### Finding the strain along [001] under uniaxial stress at which Ga2AsP (Cm) has the mean nearest-neighbour distance we want

Which strain along [001] under uniaxial stress brings the mean nearest-neighbour distance of Ga2AsP (Cm) to 2.3798 Å? We accept anything within 0.0005 Å. To find out, we run PBEsol in VASP. There are runs at -2, -1, 0, +1 and +2 %. Those are the only settings we can use.

First try: 0 %. That gives 2.3756 Å. Right now we are too low. From physics, stretching a crystal usually moves its atoms apart. So the next run should use +2 %. That run gives 2.3812 Å.

The target lies between the results at 0 % and +2 %. So we try +1 %, which is in between. It gives 2.3786 Å. We have bracketed 2.3798 Å between +1 % and +2 %. There is no setting between these two. Neither result is close enough. The best we have is +1 %, at 2.3786 Å. Interpolating linearly, the target would sit at about +1.5 %.